Screening crystals that contain platinum for a target bulk modulus

The search looks among 10 crystals that contain platinum for one with a bulk modulus of 246.19 GPa, to within 3.00 GPa. Candidates are calculated one after the other with LDA in VASP.

For each candidate, the mean nearest-neighbour distance is already known from earlier calculations:

<table>
<tr><th>candidate</th><th>structure</th><th>mean nearest-neighbour distance (Å)</th></tr>
<tr><td>PtIrSi2</td><td>Pmn2_1</td><td>2.395</td></tr>
<tr><td>Ni2PdPtSi2</td><td>P3m1</td><td>2.301</td></tr>
<tr><td>AuPt</td><td>R-3m</td><td>2.794</td></tr>
<tr><td>FeNiPt2</td><td>P4/mmm</td><td>2.609</td></tr>
<tr><td>InPt3</td><td>Cu3Au type</td><td>2.809</td></tr>
<tr><td>TiPtGe</td><td>half-Heusler</td><td>2.547</td></tr>
<tr><td>AuPt</td><td>CsCl type</td><td>2.736</td></tr>
<tr><td>Pt3Pb</td><td>Cu3Au type</td><td>2.862</td></tr>
<tr><td>Be5Pt</td><td>F-43m</td><td>2.200</td></tr>
<tr><td>Ba2Pt3O8</td><td>R-3m</td><td>2.093</td></tr>
</table>

The choice is guided by a trend seen in earlier results for crystals that contain platinum: those with a larger mean nearest-neighbour distance mostly show a higher bulk modulus.

The search starts with Ni2PdPtSi2, whose bulk modulus comes out as 172.52 GPa.

Too low, so AuPt (R-3m) is tried next, with a larger mean nearest-neighbour distance of 2.794 Å. Its result is 247.97 GPa.

Since the value is within the tolerance, this crystal is the answer, and no further crystals need to be checked.